### Search over biaxial strain in the (0001) plane for the target in-plane stress of Al4Se3S (P3m1)

This entry tracks a search for the biaxial strain in the (0001) plane that brings the in-plane stress of Al4Se3S (P3m1) to 3.3 GPa, within 0.4 GPa, using PBE+D3(BJ) calculations in GPAW 26.7.0. Bear in mind that we can only look at -3, -1.5, +1.5 and +3 %, since those are the settings for which runs can be done here.

Starting from +1.5 %, the first result is 1.7 GPa. The value so far is too low. Since more stretching needs more tensile stress, the next setting to try is +3 %, which gives 3.2 GPa. That meets the target within the tolerance, which ends the search after two runs.